This section describes a search among 8 sheets that contain boron for one whose electron affinity equals 4.640 eV, within 0.080 eV. Each candidate is calculated individually with rev-vdW-DF2 in VASP.

Values of the band gap from earlier calculations are available for each candidate and are shown in the table below.

| candidate | form | band gap (eV) |
|---|---|---|
| B2AsN | single layer | 1.16 |
| B3P2N | 2 layers | 0.36 |
| InB2N3 | 3 layers | 2.08 |
| BSb | single layer | 0.36 |
| BAs | single layer | 0.78 |
| BP | parallel, B over B | 0.33 |
| BN | parallel, B over B | 4.09 |
| B2O3 | 2 layers | 4.94 |

Previous calculations on sheets that contain boron show a tendency for the electron affinity to be smaller when the band gap is larger. This tendency informs the choice of the next candidate.

The first calculation is carried out for BAs and yields an electron affinity of 4.279 eV. This is too low, so a crystal with a smaller band gap is chosen next: BP, with a band gap of 0.33 eV. It gives 4.648 eV. With this result the search is complete after two runs. The crystal matches 4.640 eV within the tolerance.